Task: tune the pressure until SnPb4Se2S3 (I4/mmm) has a lattice parameter c of 29.418 Å, within 0.030 Å. All runs are PET-OMAD-S in UPET. The available settings are limited to 0, 1, 2 and 4 GPa, and the answer must be sought among these.

The first run, at 4 GPa, gives 29.099 Å. The value so far is too low. Since pressure usually shortens the lattice parameters, the next run uses 2 GPa, which gives 29.402 Å. This falls within the tolerance of the target, and the search ends after two runs.